**Search for the biaxial strain in the (10-10) plane that gives Ni6Si2B (P-62m) the wanted density**

The aim is to find the biaxial strain in the (10-10) plane at which Ni6Si2B (P-62m) has a density of 7.79 g/cm³ (within 0.01 g/cm³), using PBEsol calculations carried out with GPAW. Runs are restricted to -0.8, 0, +0.8 and +1.6 %.

A value of 7.73 g/cm³ is obtained in the first run, at 0 %. Because stretching a crystal usually lowers its density, a result that is too low points to -0.8 % as the next setting. That run gives 7.79 g/cm³. That is close enough to 7.79 g/cm³, and the search concludes after two runs.